We search 8 crystals that contain nitrogen for one with a band gap of 1.35 eV, within 0.10 eV. One candidate at a time is calculated with GLLB-SC in GPAW 26.7.0. The structures used here are not relaxed with the same method. They were relaxed earlier with PBE. Below, the candidates are listed together with their mean atomic mass, which is known beforehand.

\begin{tabular}{lrr}
\hline
candidate & structure & mean atomic mass (u) \\
\hline
Al4InBN6 & P3m1 & 26 \\
Sc3Al2BN6 & P3m1 & 24 \\
NaNO3 & R32 & 17 \\
Zn2GeSnN4 & Pc & 47 \\
Al2GaIn5N8 & Pm & 51 \\
Hf3Si3N8 & P-6 & 52 \\
MgZnGeSnN4 & P1 & 42 \\
ScGaN2 & C2/m & 36 \\
\hline
\end{tabular}

The choice is guided by earlier results for crystals that contain nitrogen. In these, the crystals with a higher mean atomic mass mostly have a smaller band gap.

We start with Al4InBN6, which gives 2.42 eV.

The value exceeds the target, so a crystal with a higher mean atomic mass comes next. For ScGaN2, with 36 u, the result is 2.81 eV.

Here the rule of thumb fails. The result for ScGaN2 moved away from the target, so the mean atomic mass is not the whole story. We keep searching. To lower the result, we choose a higher mean atomic mass. The candidate Zn2GeSnN4 (47 u) gives 1.51 eV.

Linear estimate: a mean atomic mass of about 48 u. Nearest candidate left: Al2GaIn5N8, with 51 u. Result: 1.33 eV.

No further crystals need to be checked, because this result is within the tolerance. This crystal is the one that was looked for.